Searching crystals of space group Pm-3n that contain molybdenum for a target density of states near the Fermi level

Which of 9 crystals of space group Pm-3n that contain molybdenum has a density of states near the Fermi level of 1.02 states/eV per atom, within 0.02 states/eV per atom? We calculate the density of states near the Fermi level for one candidate at a time, with PBE in FLEUR. PBEsol provides the relaxed structures. The calculations here start from them. For all candidates the mean atomic mass is known in advance. Here it is:

\begin{tabular}{lr}
\hline
candidate & mean atomic mass (u) \\
\hline
NbMo3 & 95 \\
OsMo3 & 120 \\
AgMo3 & 99 \\
Mo3Ge & 90 \\
GaMo3 & 89 \\
TiMo3 & 84 \\
PtMo3 & 121 \\
Mo3Si & 79 \\
AlMo3 & 79 \\
\hline
\end{tabular}

Among crystals of space group Pm-3n that contain molybdenum, a higher mean atomic mass mostly goes with a higher density of states near the Fermi level, as earlier results show. This guides our next pick.

First we calculate Mo3Ge. We get 0.52 states/eV per atom. Too low. PtMo3 has a higher mean atomic mass, 121 u. Its result is 1.01 states/eV per atom. This is within the tolerance of the target, and the search stops after two runs.